For 12 films that contain aluminium, the question is which one reaches a work function of 4.30 eV within 0.04 eV. One candidate after another is calculated with PBE, using SIESTA. The following table lists the mean nearest-neighbour distance of each candidate, known from earlier calculations.

```json
[
  {"candidate": "Ti2Al3Ru5(110)", "crystal structure": "–", "film": "11 Å, Ti at the surface", "mean nearest-neighbour distance (Å)": 2.584},
  {"candidate": "AlFe(110)", "crystal structure": "CsCl type", "film": "6.0 Å", "mean nearest-neighbour distance (Å)": 2.487},
  {"candidate": "Li2AlAg(110)", "crystal structure": "F-43m", "film": "4.4 Å", "mean nearest-neighbour distance (Å)": 2.646},
  {"candidate": "TaAl(110)", "crystal structure": "P4/mmm", "film": "9.9 Å", "mean nearest-neighbour distance (Å)": 2.809},
  {"candidate": "CaAlSi(11-20)", "crystal structure": "P-6m2", "film": "12.6 Å", "mean nearest-neighbour distance (Å)": 2.706},
  {"candidate": "AlRu2Ge2(001)", "crystal structure": "–", "film": "7 Å, Ge at the surface", "mean nearest-neighbour distance (Å)": 2.602},
  {"candidate": "Ti2Al3Ga3(100)", "crystal structure": "–", "film": "8 Å, Al at the surface", "mean nearest-neighbour distance (Å)": 2.705},
  {"candidate": "AlCo2Ru2(001)", "crystal structure": "–", "film": "7 Å, Co at the surface", "mean nearest-neighbour distance (Å)": 2.533},
  {"candidate": "Al3Sn(100)", "crystal structure": "I4/mmm", "film": "8.5 Å", "mean nearest-neighbour distance (Å)": 2.891},
  {"candidate": "AlNi(110)", "crystal structure": "CsCl type", "film": "12.3 Å", "mean nearest-neighbour distance (Å)": 2.476},
  {"candidate": "BaAl2In2(100)", "crystal structure": "–", "film": "9 Å, In at the surface", "mean nearest-neighbour distance (Å)": 2.924},
  {"candidate": "Al2CoIr(110)", "crystal structure": "–", "film": "8 Å, Al at the surface", "mean nearest-neighbour distance (Å)": 2.501}
]
```

Earlier results for films that contain aluminium show that those with a larger mean nearest-neighbour distance mostly have a smaller work function, and this guides the choice.

As a starting point, Li2AlAg(110) is calculated, giving a work function of 3.14 eV. A smaller mean nearest-neighbour distance is needed after this low result, and AlNi(110), at 2.476 Å, is calculated next, giving 4.59 eV. The last two results, on a straight line, point to a mean nearest-neighbour distance near 2.510 Å. Among the candidates not yet calculated, Al2CoIr(110) (2.501 Å) lies nearest and gives 4.76 eV. With Al2CoIr(110), the value moves away from the target despite the rule of thumb, so the mean nearest-neighbour distance cannot be all that counts. The search proceeds. A larger mean nearest-neighbour distance is needed after this high result, and AlRu2Ge2(001), at 2.602 Å, is calculated next, giving 4.32 eV. This crystal is therefore the one sought, and the search ends.